Screening crystals of space group R3m by minimum direct gap

Among 11 crystals of space group R3m, which one has a minimum direct gap of 2.24 eV, to within 0.07 eV? Each candidate is calculated in turn with r2SCAN+D3(BJ), using VASP. The table below lists the volume per atom of every candidate, taken from earlier calculations.

```
candidate,volume per atom (Å³)
Al2AsP,21.4
BiSbSe3,28.0
W3MoS8,17.9
HfSeS,23.5
BiSb3Se6,27.5
InSbTe2Se,30.1
Al3In2As5,24.7
AlInSbP,27.1
GaS,21.4
SnPbP2,30.9
AlGa2InAs4,23.8
```

For crystals of space group R3m, previous calculations suggest that as the volume per atom rises, the minimum direct gap tends to fall. We choose the next candidate on that basis.

1. The first candidate is InSbTe2Se, whose minimum direct gap comes out at 0.45 eV.
2. The result is below the target, so we move to a crystal with a smaller volume per atom. We choose GaS (21.4 Å³), which gives 2.24 eV.

That matches the target of 2.24 eV within the tolerance, and the search is complete after two runs.